## Matching a required elastic constant C12 within crystals that contain silver

Candidates are taken from 15 crystals that contain silver and calculated one by one with UPET at the PET-OMAD-S level, until one has an elastic constant C12 within 4.0 GPa of 33.4 GPa.

The formation energy of each candidate is known from earlier calculations:

| candidate | structure | formation energy (eV/atom) |
|---|---|---|
| MgAgAs | half-Heusler | −0.2246 |
| Ag6SbPS6 | R3 | −0.1106 |
| CdAgSb | half-Heusler | 0.0147 |
| Al5Ag3 | P4/mmm | −0.0163 |
| Li2AlAg | F-43m | −0.2431 |
| AgAu3 | Cu3Au type | −0.0428 |
| Ag9Au5 | P3m1 | −0.0070 |
| TiTaAg2 | P-6m2 | 0.1830 |
| MgAg2SnSe4 | I-42m | −0.4404 |
| GaAg2BS4 | I-4 | −0.4111 |
| Al4Cu11Ag | P-4m2 | −0.1721 |
| InCuAg2 | P3m1 | 0.1122 |
| Al3Ag | I4/mmm | 0.0289 |
| Ti2CuAg | P4mm | −0.1036 |
| Mg2GaAgTe4 | I-42m | −0.5061 |

Trend used for selection, valid for crystals that contain silver: a higher formation energy usually goes with a higher elastic constant C12, according to earlier results. Candidate 1: MgAg2SnSe4, result 45.0 GPa. The result exceeds the target. The next choice, Mg2GaAgTe4, has a lower formation energy of −0.5061 eV/atom and gives 32.8 GPa. This crystal is the one that was looked for.